For Cs2Ni2I3Cl3 (Cm), the volume per atom should reach 35.20 Å³, give or take 0.02 Å³. The setting varied is the strain along [001] under uniaxial stress, and each run uses PBE in VASP. Runs are available only at the following settings: -1, -0.5, 0, +0.5 and +1 %.

A first run at 0 % yields 35.02 Å³. So far the result is too low. It is known that stretching a crystal usually gives it more volume, which points the search toward +1 %. That run gives 35.19 Å³. This is close enough to 35.20 Å³, so no further runs are needed.